The aim is to find the strain along [001] under uniaxial stress at which the c-axis lattice thermal conductivity at 300 K of SnO2 (rutile) reaches 54.29 W/(m K), within 0.30 W/(m K). This is determined by calculations with PBEsol in VASP 6.6.1. Calculations are available only at the following settings: -1, -0.5, 0, +0.5 and +1 %.

Starting at 0 %, the calculation returns 50.99 W/(m K). The value is too low. One run does not indicate the direction, so a second run follows at -0.5 %, giving 52.73 W/(m K). A straight line through the last two runs reaches the target at about -0.95 %. The nearest available setting is -1 %, which gives 54.32 W/(m K). The result agrees with the target of 54.29 W/(m K) within the tolerance, so no further runs were made.